# Determination of the strain along [11-20] under uniaxial stress that gave TaPbSe2 (P-6m2) the wanted volume per atom

The task was to find the strain along [11-20] under uniaxial stress at which the volume per atom of TaPbSe2 (P-6m2) reached 22.91 Å³, within 0.02 Å³. This was determined with LDA calculations in VASP. Runs were restricted to -3, -2, -1 and 0 %.

The search started at -3 %, which gave 22.77 Å³. The last result was too low. The next setting, -1 %, was chosen on the side indicated by the fact that stretching a crystal usually gives it more volume. It gave 23.04 Å³. The last two runs, joined by a straight line, indicated about -2.0 %. At -2 %, the closest available, the result was 22.91 Å³. The tolerance was met, and the search ended here.